### Tuning the volume per atom of Bi3SbTe3S3 (R3m) by strain along [1-100] under uniaxial stress

The aim here is a volume per atom of 28.29 Å³ for Bi3SbTe3S3 (R3m), accurate to 0.02 Å³, and the setting to vary is the strain along [1-100] under uniaxial stress. All runs use LDA in SIESTA. It is worth stating the constraint explicitly: the only settings available for runs are -1, 0, +1 and +2 %.

The first run, at 0 %, gives 28.16 Å³.

The value so far is too low. Since stretching a crystal usually gives it more volume, the next setting should lie on the side this indicates, and so we take +2 %, which gives 28.34 Å³.

Treating the last two runs as lying on a straight line, the target falls at about +1.4 %. At +1 %, the nearest available setting, we find 28.25 Å³.

No setting delivers a result within the tolerance. The target of 28.29 Å³ is bracketed by the adjacent settings +1 % and +2 %, but neither one is close enough. We therefore report +1 %, with 28.25 Å³, as the nearest, and note that a linear estimate puts the target at about +1.4 %.